The goal is a refractive index of 2.429, within 0.020, among 12 crystals that contain nitrogen. The candidates are calculated one by one with r2SCAN in the unnamed plane-wave code. For each candidate, the band gap is known from earlier work, and the table below summarises it.

```
candidate   structure  band gap (eV)
AlIn2B3N6        P31m           2.44
HfSi5N8          R-3m           2.45
AlN          wurtzite           4.88
Sc3GaIn2N6         R3           1.99
TiZnN2           P3m1           1.35
ZnSiN2         P2_1/c           3.63
MgBe2N2         P-3m1           4.79
SiGe3N4O2          P1           3.91
GaAlN2           C2/m           2.42
InAlN2           C2/m           1.98
Ca2ZnN2        I4/mmm           1.01
ScAlGa2N4       P-42m           3.00
```

Since earlier results for crystals that contain nitrogen show that those with a larger band gap mostly have a lower refractive index, we let the band gap guide which candidate comes next.

The search begins with MgBe2N2, at 2.090.

Below target. The next choice is SiGe3N4O2, with a smaller band gap of 3.91 eV. Its result is 1.912.

With SiGe3N4O2 the value moved the wrong way, so factors other than the band gap must play a part. The search goes on. Because the result is too low, we choose Sc3GaIn2N6 next, whose band gap of 1.99 eV is smaller. Its value is 2.505.

The linear estimate from the last two results is a band gap of about 2.24 eV, so we take GaAlN2, whose band gap of 2.42 eV is nearest among those left. It gives 2.422.

That matches the target of 2.429 closely enough, and this crystal is the one the search was after.